We searched for the biaxial strain in the (001) plane that brought the band gap of Na2HgO2 (I4/mmm) to 1.77 eV, to within 0.01 eV, using PBE calculations in FLEUR. The structures used here had first been relaxed with PBEsol. Only a fixed set of settings was available for the simulations: -4.5, -3, -1.5 and 0 %.

A first calculation at 0 % yielded 1.84 eV. Since the first run, at one end of the settings, had landed too high, the remaining candidates all lay on one side of it. The calculation at −1.5 % followed and returned 1.77 eV. That was close enough to 1.77 eV, and the search ended after two runs.